# Locating the biaxial strain in the (0001) plane at which TiSnS4 (P-3m1) attains a given minimum direct gap

For TiSnS4 (P-3m1), the question is which biaxial strain in the (0001) plane brings the minimum direct gap to 0.38 eV, within 0.01 eV. This is answered by calculations with PBE+D3(BJ) in GPAW. Runs are limited to 0, +0.8, +1.6 and +2.4 %, and no intermediate settings are available.

The initial calculation at +2.4 % yields 0.31 eV. At the extreme setting used first, the value was too low. Settings on one side are therefore the only ones left, and +0.8 % was tried next. It gave 0.45 eV. From the last two runs, a linear estimate puts the target at roughly +1.60 %. The run at +1.6 %, the nearest available setting, gives 0.38 eV. This meets the target: at +1.6 % the value is 0.38 eV, after three runs in total.